### Search over strain along [0001] under uniaxial stress for a target mean nearest-neighbour distance of ZrSn3S8 (R-3m)

We search for the strain along [0001] under uniaxial stress that brings the mean nearest-neighbour distance of ZrSn3S8 (R-3m) to 2.5910 Å ± 0.0004 Å, using PET-OMat-S in UPET 0.3.1. The accessible settings are limited to -3, -2, -1 and 0 %.

At −2 %, the first calculation yields 2.5941 Å. The search moves to −3 %, because the value is too high and stretching a crystal usually moves its atoms apart. The result there is 2.5909 Å. With the result this close to 2.5910 Å, within the tolerance, no further runs are needed. The search took two runs. Between the runs, interpolation gives about −2.97 % for exactly 2.5910 Å.